**Search over thickness of a film with (10-10) faces for a target electron affinity in CdS (wurtzite)**

At which thickness of a film with (10-10) faces does CdS (wurtzite) attain an electron affinity of 4.611 eV, within 0.040 eV? The question was addressed by a series of PBE calculations in Quantum ESPRESSO 7.5. The runs are restricted to the settings 3.6, 7.3, 10.9 and 14.6 Å.

The first setting tested was 3.6 Å, giving 3.815 eV.

The first run was made at the extreme end of the available settings, and its result was too low. Only settings on one side therefore remain, and 10.9 Å was taken next. It gave 4.493 eV.

The change was in the right direction but insufficient, and 14.6 Å was therefore tried next, yielding 4.591 eV.

The required value of 4.611 eV is reproduced within the tolerance. No further settings were tried.